I wanted to find the biaxial strain in the (0001) plane at which PtSeS (P3m1) has a strain normal to the plane of 3.03 % (tolerance 0.70 %), so I ran VASP with r2SCAN+rVV10 at several settings. Any run I do has to be at one of -3, -1.5, +1.5 and +3 %, as no other settings are possible.

The first calculation was at +1.5 %. It came out at −3.36 %. The last result was too low, and since a crystal that is stretched in a plane usually gets thinner across it, −3 % was the sensible next setting. That run gave 6.81 %.

A straight line through the last two runs reaches the target at about −1.3 %. The nearest setting I could use was −1.5 %, and it gave 3.41 %. That falls within the tolerance, so I did not need further runs. It took three runs in all.

For reference, this table lists every run from above in the order it was made.

| strain (%) | normal strain (%) |
|---|---|
| 1.5 | −3.36 |
| −3 | 6.81 |
| −1.5 | 3.41 |